A target formation energy among crystals of space group P4/m

Using PBEsol in the unnamed plane-wave code, candidates from 12 crystals of space group P4/m are calculated one after the other until one has a formation energy within 0.09 eV/atom of -0.38 eV/atom. Below, each candidate with its mean atomic mass, which is known beforehand.

| candidate | mean atomic mass (u) |
|---|---|
| Ta2In3 | 141.3 |
| Ti4NbRu5 | 79.0 |
| Li2WSiO6 | 32.2 |
| CrReS6 | 53.8 |
| Ta2Ga3 | 114.2 |
| Li2WPbO6 | 50.1 |
| Mg4CoNiIr10B4 | 109.0 |
| Ga3Mo2 | 80.2 |
| ReMoS6 | 59.3 |
| LuYB4C4 | 35.5 |
| Li2NbBiO6 | 41.2 |
| Li2ZrWO6 | 38.5 |

Among crystals of space group P4/m, a higher mean atomic mass has mostly gone with a higher formation energy in earlier results, so the choice is made with that in mind.

1. First candidate: Li2ZrWO6, with a formation energy of -2.49 eV/atom.
2. Since this falls short, a candidate with a higher mean atomic mass is chosen: Ta2Ga3 (114.2 u), which returns -0.19 eV/atom.
3. The two most recent results, joined by a straight line, point to a mean atomic mass of roughly 107.9 u. Mg4CoNiIr10B4, with 109.0 u, is the nearest remaining candidate, and its calculation gave -0.36 eV/atom.

Close enough to -0.38 eV/atom. This crystal is the one, found after three runs.